You want to know which of 11 crystals that contain lithium comes to a Debye temperature of 133.4 K, give or take 10.0 K. I work through them one at a time with PET-MAD-S 1.6 in UPET.

Here is the known mean atomic mass of every candidate.

| candidate | structure | mean atomic mass (u) |
|---|---|---|
| Cs2LiGaH4F2 | C2/m | 38.45 |
| Na2LiSc3N3Cl3 | Cm | 28.01 |
| LiMg | CsCl type | 15.62 |
| LiSc | CsCl type | 25.95 |
| LiCuHgPbTe4 | I-4 | 123.58 |
| LiPSe2 | Cc | 48.96 |
| LiPbH3 | cubic perovskite | 43.43 |
| LiPb | P4/mmm | 107.07 |
| Li2HgSiTeSe3 | Cm | 75.88 |
| LiGaPdH6 | P-31c | 21.01 |
| LiAgF2 | Cm | 38.20 |

For crystals that contain lithium, earlier results show the Debye temperature mostly falling as the mean atomic mass rises. I use this to pick the next candidate. For Cs2LiGaH4F2, the first candidate, the Debye temperature comes out at 229.2 K. That is too high, so I take a crystal with a higher mean atomic mass next: Li2HgSiTeSe3, whose mean atomic mass is 75.88 u. It gives 203.5 K. The value is too high. Next is LiPb, with a higher mean atomic mass of 107.07 u, and it gives 135.5 K. This meets the target 133.4 K within the tolerance, and the search ends with this crystal.